The candidates are 13 crystals of space group R3m. The goal is a minimum direct gap of 0.40 eV, within 0.10 eV. Each candidate is calculated separately with PW91 in ABINIT. The calculations start from structures that had already been relaxed with PBEsol. For all candidates, the mean atomic mass is known in advance. It is listed in the following table.

| candidate | mean atomic mass (u) |
|---|---|
| InAlN2 | 42.45 |
| AlInAs2 | 72.91 |
| GaAlP2 | 39.66 |
| ZnCdTe2 | 108.25 |
| KNbO3 | 36.00 |
| ZnS | 48.72 |
| AlInP2 | 50.94 |
| Al3In2As2P3 | 55.34 |
| InAlSb2 | 96.33 |
| NaNbO3 | 32.78 |
| SiC | 20.05 |
| AlBP2 | 24.93 |
| TiSiC2 | 24.99 |

Earlier results cover crystals of space group R3m. They show that a higher mean atomic mass mostly comes with a smaller minimum direct gap. The workflow uses this to pick candidates.

Candidate one is TiSiC2. It yields 1.39 eV.

The value exceeds the target. A crystal with a higher mean atomic mass is chosen next: AlInP2, at 50.94 u. It gives 1.61 eV.

For AlInP2, the value went the wrong way. The mean atomic mass alone does not determine the result. The search goes on. Since the value is too high, the next crystal needs a higher mean atomic mass. AlInAs2 has a mean atomic mass of 72.91 u. Its calculated value is 0.56 eV.

The target is lower than this result. The next choice is InAlSb2, whose mean atomic mass is higher, at 96.33 u. It gives 0.42 eV.

The target of 0.40 eV is met by this crystal. The search stops after four runs.